The search runs over 11 crystals of space group P3m1. The target volume per atom is 21.09 Å³, within 0.40 Å³. One candidate at a time gets a PET-OMat-S+D3(BJ) calculation in UPET.

Each candidate comes with a known mean atomic mass. The table shows these values.

```
candidate  mean atomic mass (u)
Ga3InTe4                    104
MgZn5O6                      37
WMo3Se4S4                    76
V2Sn2SeS7                    54
GaInSbAs                     95
Al3Ga5S8                     43
Sn4SeS7                      65
Ga3InS4                      57
Ga3InSe4                     80
MgCdTeS                      74
Ga2SeS                       63
```

Earlier results for crystals of space group P3m1 show a trend. Those with a higher mean atomic mass mostly have a larger volume per atom. We use this to guide the choice.

We calculate MgCdTeS first and get 28.58 Å³. That is too high. So we want a crystal whose mean atomic mass is lower. We take Al3Ga5S8, with a mean atomic mass of 43 u. It gives 21.30 Å³. This meets 21.09 Å³ within the tolerance. So the search has found its crystal.